## Locating the share of Zn replaced by Mg at which ZnO (zinc blende) attains a prescribed band gap

The question here is at which share of Zn replaced by Mg the band gap of ZnO (zinc blende) reaches 3.281 eV, within 0.200 eV, and calculations with r2SCAN in VASP are used to answer it. The search is confined to the settings 0, 25, 50, 75 and 100 %, since these are the only ones at which a run can be made.

A first calculation at 0 % yields 1.117 eV. Since the first run used a boundary setting and fell short of the target, there was no choice about the direction in which to proceed. The following run, with 50 %, gave 2.511 eV.

A straight line through the last two runs reaches the target at about 78 %. The nearest available setting is 75 %, which gives 3.372 eV. This meets the target 3.281 eV within the tolerance, which concludes the search after three runs.